Which of 8 crystals that contain tantalum has a density of 10.8 g/cm³ within 0.3 g/cm³? Candidates calculated in turn with LDA using GPAW.

Listed below: candidates and mean atomic mass (known beforehand).

| candidate | structure | mean atomic mass (u) |
|---|---|---|
| TiTaW2 | Pmmm | 149.1 |
| TaCo2Ru | P4/mmm | 100.0 |
| TaGe | I4_1md | 126.8 |
| Sr2TaAlO6 | Fm-3m | 47.9 |
| TaW2Mo | Pmmm | 161.1 |
| YTaN2 | P6_3/mmc | 74.5 |
| TaHg3 | Cu3Au type | 195.7 |
| TaNb2N3 | R32 | 68.1 |

Earlier results for crystals that contain tantalum show that a higher mean atomic mass mostly goes with a higher density. This guides the choice of candidates here.

Run 1, TaHg3: density 17.2 g/cm³. Above target, so lower mean atomic mass next: TaCo2Ru, mean atomic mass 100.0 u, gives 13.6 g/cm³. Too high, so the search moves to a lower mean atomic mass. TaNb2N3, with 68.1 u, gives 10.9 g/cm³. This crystal fits. No further candidates checked.